The task is to find, among 10 crystals of space group P4/mmm, a crystal whose formation energy is −0.944 eV/atom within 0.100 eV/atom. Each candidate is calculated in turn with PBEsol, using VASP. From earlier calculations, the candidates have the following mean nearest-neighbour distances:

| candidate | mean nearest-neighbour distance (Å) |
|---|---|
| YScGa2N4 | 2.1768 |
| TiTa3C4 | 2.1732 |
| KLaCo2O6 | 2.0335 |
| Sr2AlNiO6 | 2.0306 |
| Ru2WMo | 2.7227 |
| SrZrSO2 | 2.3372 |
| Eu2TiSnO6 | 2.1119 |
| ZrTi2MoN4 | 2.1099 |
| LaZn2Re | 2.6387 |
| Mg4As2Se | 2.6806 |

Earlier results for crystals of space group P4/mmm show that those with a larger mean nearest-neighbour distance mostly have a higher formation energy. This guides the choice of the next candidate.

Starting with Mg4As2Se, the formation energy comes out as −0.510 eV/atom. Too high, so we move to a smaller mean nearest-neighbour distance. For LaZn2Re, with 2.6387 Å, the result is 0.217 eV/atom. The result for LaZn2Re moved away from the target, against the rule of thumb. So the mean nearest-neighbour distance is not all that counts, and the search goes on. Since the value is too high, a crystal with a smaller mean nearest-neighbour distance is chosen next. This is YScGa2N4, with 2.1768 Å, and it gives −0.892 eV/atom. That meets the tolerance. The search ends here after three runs.